The shear strain between [010] and [001] at which KCO2 (Pbam) reaches a target mean nearest-neighbour distance

At which shear strain between [010] and [001] does the mean nearest-neighbour distance of KCO2 (Pbam) come to 1.658 Å, within 0.001 Å? We determine this with PET-OMat-S in UPET. Only the settings 0, +1.5, +3 and +4.5 % are open to calculation.

A first calculation at 0 % gives 1.670 Å. A first result above the target at the outermost setting leaves only one direction open. The search therefore turns to +3 % and finds 1.661 Å. A linear estimate from the last two runs places the target near +4.0 %. We run at +4.5 %, the closest setting available, and obtain 1.658 Å. The result meets the target within the tolerance, and the search stops after three runs.

The following table gathers all runs from this section in the order of their execution.

```
strain (%)  mean nearest-neighbour distance (Å)
0                                         1.670
3                                         1.661
4.5                                       1.658
```